**Which of the crystals that contain niobium meets a shear modulus target**

One candidate at a time, the shear modulus is calculated with PET-MAD-S 1.6 in UPET until one of 16 crystals that contain niobium gives 79 GPa within 5 GPa.

Candidates and their formation energy from prior calculations:

```
candidate     structure  formation energy (eV/atom)
Ti3Nb3Al2C4        P3m1                      −0.830
ZrNbN2            P-3m1                      −1.547
TaNbBiAs             Cm                      −0.155
TaNb3Ru4           Cmmm                      −0.349
TaNbPN               P1                      −0.846
Nb3CN2             Immm                      −1.026
Zr2Hf2NbC3N2       Imm2                      −1.391
NbW2Mo               Pm                      −0.036
Nb4CN2            I-4m2                      −0.975
TaNbSbAs             Cm                      −0.383
TaNb2VN4           P3m1                      −1.337
Hf2TaNbV8           R3m                      −0.005
Ti3NbSi4             Pm                      −0.780
NbV3Rh12          Im-3m                      −0.451
Ti3NbSi4           Pmmm                      −0.481
HfTi4NbC6          P3m1                      −0.999
```

For crystals that contain niobium, formation energy and shear modulus have mostly moved in opposite directions in earlier results: a higher formation energy, a lower shear modulus. Candidates are picked accordingly. First candidate: HfTi4NbC6, with a shear modulus of 180 GPa. The result is too high. The next candidate is Hf2TaNbV8, with a higher formation energy of −0.005 eV/atom. It gives 49 GPa. Straight-line estimate: formation energy −0.233 eV/atom. Next: TaNbBiAs, at −0.155 eV/atom. Result 79 GPa. The target was 79 GPa, and this crystal meets it. Search stopped after three runs.